# Notes on strain along [001] under uniaxial stress and the target transverse strain of ZrAl (P4/mmm)

Question: at which strain along [001] under uniaxial stress does the transverse strain of ZrAl (P4/mmm) reach 0.520 %, within 0.050 %? Calculations with r2SCAN in GPAW 26.7.0 are used to find out. Calculations are limited to -1.6, -0.8, +0.8 and +1.6 %.

Run 1, at +1.6 %, yields -0.528 %. So far the value is too low. Known from physics: a crystal that is stretched in one direction usually shrinks across it. Next run uses +0.8 % and gives -0.263 %. The last two runs, joined by a straight line, put the target near -1.56 %. Next is -1.6 %, the nearest available, with 0.516 %. Target reached, and the search ends after three runs.

All runs described above are listed below in the order they were made.

| strain (%) | transverse strain (%) |
|---|---|
| 1.6 | -0.528 |
| 0.8 | -0.263 |
| -1.6 | 0.516 |